The question addressed is at which biaxial strain in the (001) plane the quasiparticle mass enhancement of Co3Ni2IrRu2 (Pmmm) comes to 1.98, within 0.01. It is answered with PBEsol+DMFT calculations in w2dynamics. All structures had previously been relaxed using PBEsol. The DMFT results are for the paramagnetic state at 600 K. Runs are restricted to -1.5, -0.75, 0, +0.75 and +1.5 %.

The search is started at 0 %, where 1.88 is obtained. This is too low, and one run does not show which way to go, so a second run is made at +1.5 %. It gives 1.98. The result is close enough to 1.98, so the search is ended. In total, two runs were made.